**Adjustment of the strain normal to the plane of TaNbAs2 (Imm2) by variation of the biaxial strain in the (001) plane**

For TaNbAs2 (Imm2), the biaxial strain in the (001) plane is to be found at which the strain normal to the plane comes to −1.29 %, with a tolerance of 0.30 %. The runs are done with PBEsol in GPAW. No settings other than -2.4, -1.2, +1.2 and +2.4 % are accessible for the runs.

At −1.2 %, a value of 1.32 % is found in the first run. Because a crystal that is stretched in a plane usually gets thinner across it, a value that is too high indicates on which side the next setting should lie. The setting +1.2 % was taken and yielded −1.14 %. The target of −1.29 % is reached within the tolerance. No further settings were tried.